Here the task is to find, among 8 crystals that contain hafnium, a crystal with a density of states near the Fermi level of 0.104 states/eV per atom, within 0.010 states/eV per atom. The density of states near the Fermi level is calculated in SIESTA with PBEsol, candidate by candidate. Relaxation of the crystal structures had been done with PBE+D3(BJ) before the present calculations. The search can draw on the mean atomic mass of each candidate, already known and given in the table below.

| candidate | structure | mean atomic mass (u) |
|---|---|---|
| HfSnP2Cl2 | Pm | 71.67 |
| ZrHfVSe6 | P3m1 | 88.28 |
| HfTaTe4 | P2/m | 144.97 |
| ZrHfVTe6 | P3m1 | 120.70 |
| HfSnP2I2 | Pm | 102.16 |
| HfSnS4 | C2/m | 70.91 |
| HfSnSe4 | P2/m | 102.18 |
| HfSnP2Br2 | Pm | 86.49 |

Among crystals that contain hafnium, a higher mean atomic mass has mostly gone together with a higher density of states near the Fermi level in earlier results, and the choice of candidates follows this trend. The first candidate is HfTaTe4, whose density of states near the Fermi level comes out as 0.489 states/eV per atom. The result is too high. The next candidate therefore has a lower mean atomic mass: HfSnP2Cl2, at 71.67 u, which gives 0.418 states/eV per atom. This is too high, so a crystal with a lower mean atomic mass comes next: HfSnS4, with a mean atomic mass of 70.91 u. It gives 0.100 states/eV per atom. This crystal is therefore the one sought, and the search ends.